The search covers 11 crystals of four elements. Target: a minimum direct gap of 2.8 eV, within 0.2 eV. Each candidate is calculated in turn, with HSE03 in VASP. Before these calculations, each structure was relaxed with PBE.

The mean atomic mass of all candidates is already at hand:

```
candidate          mean atomic mass (u)
Mg6TeSe2S3 (P3m1)                 43.96
MgV2SnO8 (Amm2)                   31.07
AlInCu2O4 (P-3m1)                 41.61
CaMoGeO6 (P312)                   33.85
SrTiAl2O6 (I-42m)                 28.54
AlInSbAs (R3m)                    84.62
SrMg2FeH8 (P-3m1)                 16.68
Cd6TeSe2S3 (P3m1)                 88.02
SiGeN2O (Cm)                      28.95
Hf2TiSnO8 (P-42m)                 54.30
Mg2Cd2SeS3 (Cmmm)                 56.07
```

The choice is guided by earlier results for crystals of four elements. There, a higher mean atomic mass usually means a smaller minimum direct gap.

First up: MgV2SnO8, with a calculated minimum direct gap of 1.9 eV. Too low. SrMg2FeH8, with a lower mean atomic mass of 16.68 u, comes next. It yields 3.7 eV. A straight line through the last two results points to a mean atomic mass of roughly 23.88 u. Among those left, SrTiAl2O6 is nearest with 28.54 u. Its result is 2.7 eV. The result matches 2.8 eV. This crystal is the answer.